Search among crystals of space group P3m1 that contain arsenic for a crystal with a set band gap

It is to be found which of 12 crystals of space group P3m1 that contain arsenic reaches a band gap of 0.497 eV to within 0.040 eV. For this, PBEsol calculations in Elk 10.4.9 are run on one candidate at a time. The crystal structures had been relaxed with r2SCAN before these calculations were made. The table below lists the known mean atomic mass of each candidate.

| candidate | mean atomic mass (u) |
|---|---|
| InAgAsCl | 83.27 |
| BaMg2AsP | 58.37 |
| In6SbAs5 | 98.77 |
| AlGa2SbAs2 | 73.01 |
| Al3SbAsP | 51.43 |
| Al2SbAs | 62.66 |
| Ga2InSbAs2 | 87.64 |
| InBAsN | 53.64 |
| AlBAsN | 31.68 |
| SrMg2AsP | 48.43 |
| Ga2BSbAs2 | 70.31 |
| In2SbAs | 106.58 |

For crystals of space group P3m1 that contain arsenic, it is known from earlier results that a higher mean atomic mass mostly goes with a smaller band gap. Candidates are chosen with this in mind.

A first calculation was made for Ga2InSbAs2, giving 0.000 eV. The value is too low. The search moves to a lower mean atomic mass. For BaMg2AsP, with 58.37 u, the result is 1.013 eV. Drawing a straight line through the last two results gives a mean atomic mass of about 73.28 u for the target. Among those left, AlGa2SbAs2 (73.01 u) is nearest, and it yielded 0.000 eV. A straight line through the last two results puts the target at a mean atomic mass of about 65.83 u. Of the remaining candidates, Al2SbAs comes nearest (62.66 u), and it gave 0.394 eV. At this stage the search is considered complete, with no crystal found. The results so far, read together with the search rule, point to a mean atomic mass between 58.37 u and 62.66 u. No untried candidate is located in that range. Of all the results, the one for Al2SbAs came closest, at 0.394 eV. The total effort amounted to four runs.